Mean nearest-neighbour distance of C (P6_3/mmc) as a function of shear strain between [1-100] and [11-20]

The target is a mean nearest-neighbour distance of 1.403 Å for C (P6_3/mmc), to within 0.001 Å. The setting varied is shear strain between [1-100] and [11-20], and each run uses LDA in VASP. Runs exist for 0, +1.5, +3 and +4.5 % only.

A first calculation at 0 % returns 1.414 Å.

Too high a value at the very first setting, which lies at one end of the range, leaves settings on one side only. Of these, +3 % is tried next and gives 1.401 Å.

With the target bracketed by 0 % and +3 %, a run at +1.5 % follows and yields 1.407 Å.

Between +1.5 % and +3 %, which are neighbours among the available settings, the result passes through 1.403 Å, yet neither run lands within the tolerance. The search ends with +3 % as the closest, at 1.401 Å. Interpolating linearly gives about +2.5 %.